We look for the pressure at which the density of Sr2HfTiO6 (P4/mmm) reaches 6.886 g/cm³, within 0.020 g/cm³, and answer this with PBEsol calculations in Quantum ESPRESSO. At present the workflow accepts just the settings 0, 3, 6, 9 and 12 GPa.

We begin with a run at 3 GPa, which gives 6.601 g/cm³. The current value is too low, and pressure raises the density. The next run therefore uses 9 GPa and returns 6.797 g/cm³. Drawing a straight line through the last two results, we expect the target at about 11.7 GPa. The closest setting we can use is 12 GPa, which gives 6.888 g/cm³. The value is close enough to 6.886 g/cm³, so no further runs follow.